Which of 11 sheets that contain iodine has a minimum direct gap of 2.826 eV, within 0.090 eV? To answer this, we calculate the minimum direct gap with PBE in VASP, one candidate at a time.

The table below lists the mean nearest-neighbour distance of each candidate, taken from earlier calculations.

| candidate | mean nearest-neighbour distance (Å) |
|---|---|
| Zn2IN | 2.16 |
| CdSnI4 | 3.08 |
| LaBiI6 | 3.13 |
| YBiI6 | 3.06 |
| PbI2 | 3.28 |
| ZnGeI6 | 2.80 |
| Bi2I3Br3 | 2.97 |
| AlI3 | 2.78 |
| BiI3 | 3.12 |
| CdI2 | 3.04 |
| SnI2 | 3.22 |

In earlier results for sheets that contain iodine, the mean nearest-neighbour distance and the minimum direct gap have mostly risen together, so that a larger mean nearest-neighbour distance usually means a larger minimum direct gap. We follow this pattern when choosing the next candidate.

1. First we calculate YBiI6 and obtain 3.026 eV.
2. This is too high, so a crystal with a smaller mean nearest-neighbour distance comes next: Bi2I3Br3, with 2.97 Å. It gives 2.757 eV.

Since the result lies within the tolerance of the target, this is the crystal we were searching for.